Question: at which biaxial strain in the (010) plane does the volume per atom of Al2In2Bi3P (Pmm2) reach 32.3 Å³, within 0.1 Å³? Answered by calculations with PBEsol in VASP 6.6.1. Only the following settings are open for runs: -2.4, -1.2, 0, +1.2 and +2.4 %.

The first calculation, at 0 %, yields 31.3 Å³. With the value too low, +1.2 % is taken next, since stretching a crystal usually gives it more volume. Obtained: 31.8 Å³. From a linear estimate through the last two points, the target lies at about +2.4 %. The nearest setting available is +2.4 %, which gives 32.3 Å³. That meets the target 32.3 Å³ within tolerance. Search stopped after three runs.